For InBi (P4/nmm), we want to find the thickness of a film with (001) faces at which the mean nearest-neighbour distance comes to 3.1073 Å, within 0.0020 Å. We answer this with calculations using MACE-MPA-0 in MACE 0.3.16. To answer this, we work with a short list of settings: 5, 10, 15 and 20.1 Å. No other settings can be used for the runs.

As a starting point we choose 20.1 Å, and the calculation gives 3.1122 Å.

A value that is too high at an extreme setting narrows the search a good deal: only the settings on one side are left. Following this, we move on to 10 Å. The calculation gives 3.0945 Å.

Since the target is between what we found at 10 Å and at 20.1 Å, we next run at 15 Å, which sits between these settings. The result is 3.1060 Å.

That result lies within the tolerance, and we can stop here. The search took three runs.